Among 8 crystals of space group R3m, one with a transverse speed of sound of 4.3 km/s ± 0.1 km/s is to be found. PET-MAD-S 1.6 calculations in UPET are made for one candidate at a time. For reference, mean nearest-neighbour distance is listed below for all candidates, taken from calculations made earlier.

| candidate | mean nearest-neighbour distance (Å) |
|---|---|
| TiNbSiC | 2.280 |
| Ge4TeSe3 | 2.634 |
| HfNbSiC | 2.346 |
| CuGeAsS | 2.287 |
| TaRe3Te4S4 | 2.495 |
| Cd5TeS4 | 2.566 |
| TiTa2NbN4 | 2.148 |
| Zn4CdTeSe4 | 2.496 |

The candidates were chosen with the help of a trend seen in earlier results for crystals of space group R3m: where the mean nearest-neighbour distance is larger, the transverse speed of sound is mostly lower.

The search is started with HfNbSiC. Its transverse speed of sound is found to be 3.0 km/s. Since the value is too low, a smaller mean nearest-neighbour distance is looked for. TiNbSiC (2.280 Å) is chosen and gives 4.3 km/s. Since the result lies within the tolerance of the target, the search among the crystals is ended here, after two runs.